Which of 13 crystals of space group P4/mmm that contain oxygen has a density of states near the Fermi level of 0.36 states/eV per atom, within 0.01 states/eV per atom? Candidates are calculated one after another with LDA in CP2K 2026.2. The crystal structures had been relaxed with PBEsol before these calculations. Known values of mean atomic mass for all candidates are listed below.

```json
[
  {"candidate": "La2TiNiO6", "mean atomic mass (u)": 48.0},
  {"candidate": "La2NiGeO6", "mean atomic mass (u)": 50.5},
  {"candidate": "MgFeO2", "mean atomic mass (u)": 28.0},
  {"candidate": "La2AlFeO6", "mean atomic mass (u)": 45.7},
  {"candidate": "MgMnO2", "mean atomic mass (u)": 27.8},
  {"candidate": "Y2NiSnO6", "mean atomic mass (u)": 45.1},
  {"candidate": "Fe2SnPbO6", "mean atomic mass (u)": 53.4},
  {"candidate": "La2NiSiO6", "mean atomic mass (u)": 46.1},
  {"candidate": "LaYTi2O6", "mean atomic mass (u)": 42.0},
  {"candidate": "MgCoO2", "mean atomic mass (u)": 28.8},
  {"candidate": "La2NiSnO6", "mean atomic mass (u)": 55.1},
  {"candidate": "La2AlNiO6", "mean atomic mass (u)": 45.9},
  {"candidate": "SnPbBi2O6", "mean atomic mass (u)": 84.0}
]
```

Among crystals of space group P4/mmm that contain oxygen, a higher mean atomic mass has mostly gone with a lower density of states near the Fermi level in earlier results, and the search uses this to choose. A first calculation, for La2AlFeO6, yields 0.26 states/eV per atom. Since the result falls short of the target, Y2NiSnO6 follows, its mean atomic mass being lower at 45.1 u. The result is 0.20 states/eV per atom. The rule of thumb fails for Y2NiSnO6, whose result moved away from the target. The search continues with this in mind, as mean atomic mass is not all that matters. With the result too low, MgCoO2 is chosen for its lower mean atomic mass of 28.8 u. It returns 0.72 states/eV per atom. The last two points, taken on a straight line, suggest a mean atomic mass of about 40.1 u. The best remaining match is LaYTi2O6, with 42.0 u, and its result is 0.36 states/eV per atom. The search ends here, since this crystal meets the target of 0.36 states/eV per atom.